Among 14 crystals of space group R3m, the aim is to find a crystal with an effective hole mass of 0.805 mₑ, within 0.030 mₑ. The calculations use PBE in VASP and treat one candidate at a time.

The table below collects the band gap of the candidates, as found in earlier calculations.

| candidate | band gap (eV) |
|---|---|
| Be2Cd3S5 | 1.61 |
| Zr3Ti2Pb5O15 | 2.72 |
| Si6GeC7 | 1.70 |
| Al3In4P7 | 1.19 |
| AlGa4As5 | 0.36 |
| Ga7As2P5 | 0.99 |
| Zn4CdTe2S3 | 0.33 |
| ZnPb3Te3Se | 0.63 |
| Zn2Al2CdO6 | 0.73 |
| Mg2Zn3Se2S3 | 1.52 |
| Al5Sb2As3 | 0.48 |
| Mg2Cd3Te4Se | 0.61 |
| Al6InSb7 | 0.70 |
| Ga7AsP6 | 1.15 |

Earlier results for crystals of space group R3m show that those with a larger band gap mostly have a larger effective hole mass. This guides the choice of the next candidate. For the first candidate, Ga7As2P5, the calculated effective hole mass is 0.160 mₑ. With the value too low, a candidate with a larger band gap follows. Zr3Ti2Pb5O15, whose band gap is 2.72 eV, gives 0.807 mₑ. This matches the target of 0.805 mₑ, so the search stops with this crystal.